The aim here is to find the pressure at which the change in volume per atom of WS3 (P6/mmm) reaches -1.34 %, to within 0.20 %. This was done with calculations using GFN1-xTB in tblite 0.8.0. Because the available runs cover just 1, 2, 3 and 4 GPa, the question can only be answered to the resolution of these settings.

Starting at 4 GPa gives a value of -4.45 %.

The first run used the setting at one end of the available range, and the value it gave was too low. This meant that only the settings on one side of it were left to try, so the next run used 2 GPa, which gave -2.35 %.

A linear estimate based on the last two runs gives about 1.0 GPa. The nearest available setting is 1 GPa, and there the result is -1.22 %.

Since this is within the tolerance, the search stopped at this point, having taken three runs.